Calculations with PET-OMAD-S in UPET 0.3.1 tell us at which biaxial strain in the (100) plane the density of SiO2 (P2_12_12_1) equals 2.15 g/cm³ within 0.01 g/cm³. The available runs use -1.5, -0.75, 0, +0.75 and +1.5 %, and nothing lies in between.

We start at 0 % and obtain 2.23 g/cm³. At this point the value is too high. The next run uses +0.75 %, because stretching a crystal usually lowers its density, and it gives 2.19 g/cm³. The last two runs, joined by a straight line, point to about +1.50 %. At +1.5 %, the nearest available setting, we find 2.15 g/cm³. That is close enough to the target of 2.15 g/cm³, and the search ends here.

We now gather the runs described so far into one table, keeping the order in which they are carried out.

\begin{tabular}{lr}
\hline
strain (\%) & density (g/cm³) \\
\hline
0 & 2.23 \\
0.75 & 2.19 \\
1.5 & 2.15 \\
\hline
\end{tabular}